Finding the biaxial strain in the (0001) plane at which Al3Ga5Se6S2 (P3m1) reaches a given effective hole mass

Question: which biaxial strain in the (0001) plane gives Al3Ga5Se6S2 (P3m1) an effective hole mass of 0.332 mₑ, to within 0.006 mₑ? Runs with VASP at the PBE+D3(BJ) level settle it. The calculations are limited to -1, 0, +1 and +2 %.

Starting at 0 %, we obtain 0.371 mₑ.

That is too high, and one run does not show which way to go, so a second run follows at +1 %. It gives 0.330 mₑ.

The result is within tolerance, which ends the search after two runs.